**Finding a chosen elastic constant C44 among crystals of space group R-3m that contain gold**

Which of 11 crystals of space group R-3m that contain gold has an elastic constant C44 of 25 GPa, within 1 GPa? The elastic constant C44 is calculated for one candidate at a time. The calculations use EAM in LAMMPS. We start from known values. Earlier calculations give the mean nearest-neighbour distance of all candidates, listed here.

| candidate | mean nearest-neighbour distance (Å) |
|---|---|
| Ag3Au2 | 2.864 |
| Zr2FeAu3 | 2.817 |
| FeNi2Au | 2.548 |
| Cu6Au | 2.567 |
| FeNi4Au2 | 2.564 |
| Ni3Au | 2.532 |
| AgAu4 | 2.865 |
| Mg2Cu3Au | 2.718 |
| AuPd4 | 2.754 |
| Ag2Au5 | 2.868 |
| Co2Au3 | 2.672 |

For crystals of space group R-3m that contain gold, earlier results link two properties. When the mean nearest-neighbour distance is larger, the elastic constant C44 is mostly lower. The search follows this trend.

1. Start with FeNi2Au. The calculation gives 37 GPa.
2. That is too high. So the next crystal should have a larger mean nearest-neighbour distance. The choice is Zr2FeAu3, with a mean nearest-neighbour distance of 2.817 Å. It gives 35 GPa.
3. The value is too high. The next crystal, Ag2Au5, has a larger mean nearest-neighbour distance: 2.868 Å. It gives 26 GPa.

The value lies within the tolerance. The crystal we wanted has been found.